For La2O3 (P-3m1), we looked for the biaxial strain in the (0001) plane at which the mean nearest-neighbour distance was 2.4290 Å, give or take 0.0010 Å. We ran PBEsol in VASP at one setting after another. We restricted ourselves to 0, +0.75, +1.5 and +2.25 %, because no calculations could be carried out at any other setting.

We began with a run at 0 %, which gave 2.4176 Å. At this point the value was too low. We knew that stretching a crystal usually moves its atoms apart, so we chose +1.5 % as the next setting, on the side that this pointed to. It gave 2.4402 Å. A straight line through the last two runs reached the target at about +0.76 %. The nearest setting available was +0.75 %, which gave 2.4289 Å. That was close enough, and the search ended here.